The task is to find, among 10 crystals that contain hafnium, one whose effective hole mass is 0.716 mₑ within 0.060 mₑ. The effective hole mass comes from r2SCAN calculations in VASP, run for one candidate at a time. For each candidate, the band gap from earlier calculations is as follows.

\begin{tabular}{lr}
\hline
candidate & band gap (eV) \\
\hline
ZrHfO4 (R-3m) & 3.98 \\
Hf2Ti2SeS7 (Cm) & 0.33 \\
ZrHfSn2S8 (C2/m) & 0.72 \\
HfSiO4 (I4\_1/amd) & 6.02 \\
ZrHf3O8 (P2/m) & 4.28 \\
Hf2TiSiO8 (Pm) & 2.37 \\
SrHfO3 (P4/mbm) & 4.28 \\
Hf2SiGeO8 (I-4) & 5.15 \\
HfPbN2 (P4/nmm) & 1.00 \\
HfSnC2 (P-4m2) & 0.95 \\
\hline
\end{tabular}

In earlier results for crystals that contain hafnium, the band gap and the effective hole mass mostly rise together. A larger band gap therefore points to a larger effective hole mass, and that guides the choice.

The first candidate is Hf2TiSiO8, with an effective hole mass of 1.858 mₑ.

Too high. The next candidate is Hf2Ti2SeS7, whose band gap is smaller at 0.33 eV, and it gives 0.561 mₑ.

Linearly, the last two results point to a band gap near 0.57 eV. The next candidate is ZrHfSn2S8, whose band gap of 0.72 eV is nearest, and it gives 0.734 mₑ.

That matches the target within the tolerance, so the search stops with this crystal.